This section records a search among 13 crystals that contain selenium for one with a minimum direct gap of 1.341 eV, within 0.070 eV. Each candidate was calculated in turn with AM05 in VASP.

I already had the mean atomic mass for each candidate, as given below.

```
candidate,structure,mean atomic mass (u)
Cd3Te2Se,P3m1,111.90
AlAgSe2,I-42d,73.20
LiInSeS,I2_12_12_1,58.20
Na2Se,antifluorite,41.65
CdPb2SeS2,P3m1,111.65
Ga3CuP2Se2,P-4m2,61.58
ZnSe,wurtzite,72.18
BaSe3,P-42_1m,93.56
Y2Se3,P-3m1,82.95
Pb7Se3S4,R-3m,129.68
Be4Se3O,P-43m,36.12
SnSe2,I-42d,92.22
Mg4TeSe2S,Pm,51.85
```

For crystals that contain selenium, earlier results indicate that a higher mean atomic mass mostly goes with a smaller value of minimum direct gap, and I chose the candidates with this in mind. For the first candidate, BaSe3, the minimum direct gap is 1.049 eV. The result lies below the target, so the next candidate was Y2Se3, with a lower mean atomic mass of 82.95 u. Its result is 1.537 eV. A straight line through the last two results puts the target at a mean atomic mass of about 87.21 u. Of the remaining candidates, SnSe2 comes closest (92.22 u), and it gives 1.382 eV. This crystal is the one I was looking for.